For NbRuO4 (Cmmm), the biaxial strain in the (001) plane is varied until the density reaches 6.41 g/cm³, within 0.01 g/cm³. Each value comes from PBEsol in Quantum ESPRESSO. Runs are only possible at the settings -1, 0, +1 and +2 %.

The first run, at 0 %, gives 6.46 g/cm³. Stretching a crystal usually lowers its density. With the value so far too high, the search continues at +1 %, which yields 6.43 g/cm³. From a linear estimate the target lies at about +1.7 %. Running at the nearest setting, +2 %, yields 6.40 g/cm³. This matches the target of 6.41 g/cm³ within tolerance. The search stops after three runs.